## Effective hole mass as a selection criterion for crystals that contain zirconium

Among 12 crystals that contain zirconium, which one has an effective hole mass of 0.65 mₑ, to within 0.04 mₑ? Candidates are calculated one after the other with r2SCAN+rVV10 in VASP 6.6.1. All calculations were performed on structures that had been relaxed beforehand with PBE.

The following table gives the band gap of each candidate, taken from previous calculations.

```
candidate,structure,band gap (eV)
ZrTi3S6O2,Amm2,0.338
Ba3ZrSn2O9,P4/mmm,1.827
ZrTiPb2O6,Amm2,2.668
Zr2TiSnS8,C2/c,0.318
Zr3Ti2O10,I4/mmm,1.729
Zr2Rh2BiSb,R3m,1.166
ZrHfSn2Pb4O12,Amm2,2.722
Zr5SiN8,F-43m,1.064
ZrTiPb2O6,P4mm,2.155
Sc2ZrPbO6,Pmn2_1,3.455
ZrTi3S2O6,C2/m,0.408
ZrHfSnO6,P3m1,2.974
```

Earlier results for crystals that contain zirconium show that those with a larger band gap mostly have a larger effective hole mass. This relation is used to guide the choice of candidates.

Starting with Zr2Rh2BiSb, the result obtained is 0.37 mₑ.

As the result is too low, a candidate with a larger band gap is taken next. For Ba3ZrSn2O9 (1.827 eV), the calculation gives 1.42 mₑ.

The value lies above the target. The search therefore moves to Zr3Ti2O10, whose band gap of 1.729 eV is smaller, and obtains 0.65 mₑ.

With this result the search is complete after three runs. The crystal matches 0.65 mₑ within the tolerance.